Target: a surface energy of 2.15 J/m² for AuPt (WC type), within 0.01 J/m². Setting varied: thickness of a film with (11-20) faces. Each run is calculated with LDA in SIESTA 5.4.2. Only the settings 4.2, 6.9, 9.7 and 12.5 Å are supported for runs.

At 4.2 Å, the first run yields 2.33 J/m².

With the first run at an end of the range and its value too high, only one direction is left to explore. The workflow continues with 9.7 Å: 2.16 J/m². The result matches the target 2.15 J/m² within the tolerance, so no further runs are needed.